We look for a crystal among 13 crystals that contain carbon whose longitudinal speed of sound is 5.199 km/s, within 0.100 km/s. The longitudinal speed of sound is calculated with PET-OMAD-S, using UPET, for one candidate after the other.

Before the search begins, the mean atomic mass is known for every candidate. The table lists these values.

| candidate | mean atomic mass (u) |
|---|---|
| ZrGeC2 (P3m1) | 46.97 |
| Ti3Si5C8 (P-4) | 23.76 |
| GePb2C (Pmn2_1) | 124.76 |
| Ca2YPC (P4/mmm) | 42.41 |
| Hf2SiC (Pmc2_1) | 99.27 |
| ZrSiGeC (P3m1) | 50.99 |
| Si9C (Cm) | 26.48 |
| Ta2WCN2 (Amm2) | 97.63 |
| Si5Ge5PbC (Cm) | 60.23 |
| TiNbC2 (P4/mmm) | 41.20 |
| Ga2CS (R3m) | 45.88 |
| Ta2WMo2C5 (P3m1) | 79.77 |
| CaCdC2O6 (R-3) | 27.25 |

Among crystals that contain carbon, earlier results suggest that the longitudinal speed of sound is mostly lower when the mean atomic mass is higher. The search makes use of this trend. First, we calculate Ti3Si5C8. The result is 9.237 km/s. The value lies above the target. We therefore choose a crystal with a higher mean atomic mass, namely Hf2SiC (99.27 u), which gives 5.251 km/s. Hf2SiC gives 5.251 km/s, close enough to 5.199 km/s, and the search is complete.